This search identifies, among 12 crystals that contain fluorine, a crystal whose shear modulus equals 11.3 GPa within 0.7 GPa, calculating one candidate at a time (PET-OMAD-S, UPET).

Earlier calculations give the volume per atom of each candidate:

```
candidate  structure  volume per atom (Å³)
HgF2        fluorite                14.125
CdSnF6           R-3                15.616
CsLi3F4        Pm-3m                16.317
Rb2NaInF6      Fm-3m                16.463
K4ClF3         Pm-3m                22.617
CdF2        fluorite                13.052
BaClF         P4/nmm                22.687
K2MgZnF6       Fm-3m                13.022
Na4H3F         Pm-3m                13.364
SrPbF4        P4/mmm                16.520
Cs3KF4         Pm-3m                24.813
BaPbF4        P4/mmm                18.225
```

For crystals that contain fluorine, earlier results link a larger volume per atom mostly to a lower shear modulus. This guides the selection.

We start with CdF2, whose shear modulus comes out as 28.4 GPa. This is too high, so a crystal with a larger volume per atom follows: K4ClF3 (22.617 Å³), giving 14.2 GPa. Linear estimation suggests a volume per atom of about 24.570 Å³. Among those left, Cs3KF4 (24.813 Å³) is closest, with a result of 11.7 GPa. This crystal fulfils the requirement, and the search is complete after three runs.